The biaxial strain in the (001) plane is sought at which VRh2Sn (I4/mmm) has a maximum atomic spin moment of 1.101 μB (tolerance 0.007 μB). Runs are done with PBEsol in SIESTA. The search is confined to -0.5, 0, +0.5 and +1 %, since runs are possible at these settings only.

Starting at 0 %, the result is 1.119 μB.

Above target. A run at -0.5 % is added to determine the direction and returns 1.086 μB. Neither -0.5 % nor 0 % gives a result within tolerance, although the target of 1.101 μB lies between them and no setting exists in between. The better of the two is -0.5 %, at 1.086 μB. A linear estimate places the target at approximately -0.27 %.